### Finding a suitable elastic constant C13 among crystals of the NiAs type

The task is to find which of 9 crystals of the NiAs type has an elastic constant C13 of 72.3 GPa, within 2.0 GPa. We shall calculate the elastic constant C13 with PET-OMat-S in UPET 0.3.1, taking one candidate after another. Before we begin, it helps to look at the mean nearest-neighbour distance of each candidate, known from earlier calculations.

```
candidate  mean nearest-neighbour distance (Å)
AuBi                                     2.933
PtPb                                     2.829
CoAg                                     2.710
HfN                                      2.303
AuPb                                     2.983
ZrSe                                     2.765
PtSn                                     2.763
NbCu                                     2.480
ZnCo                                     2.571
```

In earlier results for crystals of the NiAs type, the mean nearest-neighbour distance and the elastic constant C13 mostly move in opposite directions, with a larger mean nearest-neighbour distance going with a lower elastic constant C13. This tells us which candidate to pick. We start with AuBi, whose elastic constant C13 comes out as 60.8 GPa. Too low. Following the rule of thumb, we move to a smaller mean nearest-neighbour distance and try PtPb (2.829 Å), which gives 53.0 GPa. This time the rule of thumb fails: PtPb is further from the target than before. So mean nearest-neighbour distance is not all that counts, and we keep going. Since the value is too low, we look for a smaller mean nearest-neighbour distance. CoAg has 2.710 Å, and its result is 72.2 GPa. That falls within the tolerance, so the search among the crystals is complete.